Target formation energy across crystals of space group P-6m2 that contain sulfur

Among 9 crystals of space group P-6m2 that contain sulfur, one with a formation energy of -1.827 eV/atom, within 0.050 eV/atom, is sought. Each candidate gets a separate PBE calculation in VASP 6.6.1. The volume per atom of every candidate is known from earlier calculations:

```
candidate  volume per atom (Å³)
Sc2ZrS2N2                 17.14
Y2ZrS2N2                  18.90
Fe2SeS                    13.34
La2Se2S                   35.11
Al4PS3N                   17.17
Co2SeS                    13.55
La2ZrS2N2                 20.72
LuTaS2                    21.11
Na2ZrWS4                  18.99
```

The choice draws on earlier results for crystals of space group P-6m2 that contain sulfur: there, a larger volume per atom usually comes with a lower formation energy.

1. Candidate one is Sc2ZrS2N2, at -1.401 eV/atom.
2. Above the target. Next is LuTaS2, whose volume per atom is larger at 21.11 Å³, giving -0.967 eV/atom.
3. The result for LuTaS2 moved away from the target, against the rule of thumb, so the volume per atom is not all that counts. The search goes on. A larger volume per atom should lower the result, so La2Se2S (35.11 Å³) follows and gives -1.810 eV/atom.

This crystal is the one sought, and the search ends.